The strain normal to the plane of IrMo3 (Pm-3n) should come to 1.645 % (tolerance 0.200 %). The biaxial strain in the (110) plane is varied, and each setting is calculated with PBEsol in VASP 6.6.1. We can set up runs at -1.5, -0.75, +0.75 and +1.5 % and at no other setting.

First run at +1.5 %: -1.450 %. A crystal that is stretched in a plane usually gets thinner across it. With the value too low, that points to -0.75 % as the next setting. Result: 0.761 %. Drawing a straight line through the two latest results points to roughly -1.65 %. At -1.5 %, the nearest setting, the value is 1.576 %. This meets the target of 1.645 %. Search ends.